The question considered is which of 9 crystals of space group I-4 reaches a transverse speed of sound of 2.44 km/s, with a tolerance of 0.03 km/s. The transverse speed of sound is computed candidate by candidate, with Stillinger-Weber in LAMMPS.

The mean atomic mass, known for all candidates, is given in the table below.

```
candidate   mean atomic mass (u)
Cd5Te4Se                   115.1
Cd4TeSeS2                   90.0
Hg5Te4Se                   159.2
Zn5Te4Se                    91.6
CdHg4Te4Se                 150.4
Cd4HgTe5                   128.8
Zn2CdHgTe4                 119.3
ZnHg4Te4Se                 145.7
Zn4HgTe5                   110.0
```

Among crystals of space group I-4, a higher mean atomic mass has mostly gone with a lower transverse speed of sound in earlier results, and the search uses this as a guide.

1. Zn4HgTe5 is taken first. Its transverse speed of sound comes out as 1.74 km/s.
2. Too low, so the search moves to a lower mean atomic mass. Cd4TeSeS2, with 90.0 u, gives 2.42 km/s.

As the result falls within the tolerance, this crystal is the one the search was for.